Which of the 8 crystals that contain cadmium has a band gap within 0.1 eV of 2.7 eV? I calculated the candidates in turn with PBEsol+D3, using GPAW 26.7.0. Structural relaxation was carried out separately, with r2SCAN+D3(BJ), prior to these calculations.

For guidance, the table gives the known mean atomic mass of every candidate.

| candidate | mean atomic mass (u) |
|---|---|
| CdSnTeSe (P-6m2) | 109.4 |
| ZnCdH4O4 (P2/m) | 24.6 |
| CdPbTe2 (R3m) | 143.7 |
| K2CdI2F2 (P4/mmm) | 68.9 |
| Cd2I3Cl (R-3m) | 106.8 |
| Cd3Br4Cl2 (P-1) | 80.9 |
| K2CdCl2F2 (P4/mmm) | 42.8 |
| K2CdBr2F2 (P4/mmm) | 55.5 |

Among crystals that contain cadmium, a higher mean atomic mass has generally gone together with a smaller band gap in earlier results. The selection here is guided accordingly.

The first candidate is Cd2I3Cl, with a calculated band gap of 2.1 eV. That is too low, so the next candidate should have a lower mean atomic mass: Cd3Br4Cl2, at 80.9 u. It gave 2.7 eV. With this result, the crystal sought has been found, after two runs.